At which biaxial strain in the (001) plane does the in-plane stress of Sc4InN5 (I4/m) come to -6.67 GPa, within 0.60 GPa? This is determined here with PBEsol calculations carried out in VASP. Runs can be carried out only at -1.5, -0.75, +0.75 and +1.5 %, so the answer has to be found among these settings.

At +1.5 %, the first run gives a value of 5.64 GPa. More stretching needs more tensile stress, as is known from physics. With the current value too high, this fixes the side on which the next setting lies, and -0.75 % was therefore run. Its result was -3.28 GPa. A straight line through the last two results reaches the target at about -1.61 %. The nearest available setting is -1.5 %, which gives -6.91 GPa. This is within the tolerance, and the search ends here after three runs.